Which of 11 crystals of two elements reaches a maximum atomic spin moment of 3.778 μB? A deviation of up to 0.300 μB is accepted. The candidates are calculated one after the other, using PBEsol in FLEUR. Earlier calculations give the density of states near the Fermi level for every candidate. The table lists them.

| candidate | structure | DOS within 0.2 eV of the Fermi level (states/eV per atom) |
|---|---|---|
| MnTe | rock salt | 0.74 |
| GdIn3 | Cu3Au type | 0.55 |
| Co7Ir | Fmmm | 1.43 |
| CrPt | P4/mmm | 1.06 |
| ErAl3 | Cu3Au type | 3.99 |
| Co2Rh | C2/m | 1.46 |
| GdAg | CsCl type | 1.02 |
| IrRu | Cmmm | 1.64 |
| MnRu | CsCl type | 0.64 |
| NiAu | C2/m | 1.21 |
| Ni2Pd | Immm | 1.60 |

Earlier results cover crystals of two elements. Within this group, the maximum atomic spin moment is mostly smaller when the density of states near the Fermi level is higher. This trend guides the next choice.

Run 1: ErAl3. Result: 2.493 μB. The result falls short. The search moves to a lower density of states near the Fermi level. The candidate is IrRu, at 1.64 states/eV per atom. The result is 0.499 μB. The rule of thumb fails for IrRu. Its result lies further from the target. Other factors besides the density of states near the Fermi level matter. Since the value is too low, GdIn3 follows. Its density of states near the Fermi level of 0.55 states/eV per atom is lower. The calculation gives 6.962 μB. Linear estimate: density of states near the Fermi level of about 1.09 states/eV per atom. Nearest remaining candidate: CrPt, at 1.06 states/eV per atom. Result: 0.674 μB. A straight line through the last two results puts the target at a density of states near the Fermi level of about 0.81 states/eV per atom. Among those left, MnTe comes nearest, at 0.74 states/eV per atom. It gives 3.974 μB. This crystal matches the target of 3.778 μB. The search is complete after five runs.